At which biaxial strain in the (110) plane does the density of Y3InC (Pm-3m) reach 5.297 g/cm³, within 0.020 g/cm³? I answer this with r2SCAN calculations in VASP. Available settings: -2.4, -1.2, 0, +1.2 and +2.4 %. Calculations at other settings are not possible.

My first run is at 0 %. It gives 5.492 g/cm³. The value so far is too high. Since stretching a crystal usually lowers its density, I moved to +1.2 %, which gives 5.388 g/cm³. A linear estimate from the two latest runs gives about +2.3 %. The closest setting I can use is +2.4 %. It gives 5.288 g/cm³. With 5.288 g/cm³ at +2.4 %, the target of 5.297 g/cm³ is met, using three runs in all.